Target: a band gap of 1.409 eV for InBN2 (P-4m2), within 0.003 eV. Variable: strain along [110] under uniaxial stress. Method: G0W0@PBE in VASP. Before these calculations, the structures were relaxed with PBE. The calculations can be done at 0, +0.5, +1 and +1.5 % and at no other setting.

The first run is at +1 %. It gives 1.403 eV. Too low. A single run cannot tell which way to go. The next run is at +0.5 %: 1.417 eV. No setting meets the tolerance. +0.5 % and +1 % are neighbouring settings. The target 1.409 eV lies between their results, but neither result is close enough. The closer one is +1 %, with 1.403 eV. A straight line between the two results reaches the target at about +0.79 %.